Setting the volume per atom of GaN (wurtzite) through the share of Ga replaced by In

For GaN (wurtzite), the share of Ga replaced by In is sought at which the volume per atom comes to 15.55 Å³ within 0.20 Å³. The runs use PBEsol in the unnamed plane-wave code. Calculations are available only at the following settings: 0, 12.5, 50, 75 and 100 %.

A first run is made at 12.5 %. It gives 11.84 Å³. The result lies below the target, and one run cannot show which way to move. The run at 50 % gives 13.29 Å³. The last step went the right way but not far enough, so the next run is at 75 %. It gives 14.35 Å³. The direction was right and the distance too short. At 100 %, the value is 15.48 Å³. The result meets the target of 15.55 Å³ within the tolerance, so no further run is needed. The search took four runs.